It is to be determined at which biaxial strain in the (001) plane an in-plane stress of 4.2 GPa ± 0.5 GPa is obtained for Si5Sn (I-4m2). LAK calculations are run in VASP for this. Runs can be performed at the following settings only: -3, -1.5, +1.5 and +3 %.

A starting run at +1.5 % yields 2.3 GPa.

Because more stretching needs more tensile stress, a value that is too low indicates on which side the next setting should lie. The setting +3 % was taken and yielded 4.4 GPa.

The result lies close enough to the target, and no further runs are needed. In total, two runs were made.

Interpolation between the runs places exactly 4.2 GPa at about +2.86 %.